The minimum direct gap of Si3N4 (I-43d) depends on the pressure. The aim is a value of 4.367 eV, within 0.006 eV. The runs use TPSS in VASP. Calculations are available only at 0, 3, 6 and 12 GPa.

Run 1 is at 0 GPa and gives 4.297 eV. The first run used an extreme setting. Its value was too low. Only settings on one side remain. The next run uses 3 GPa. It gives 4.331 eV. A straight line through the last two runs reaches the target at about 6.2 GPa. The nearest available setting is 6 GPa. It gives 4.367 eV. The tolerance is met. The search took three runs in total.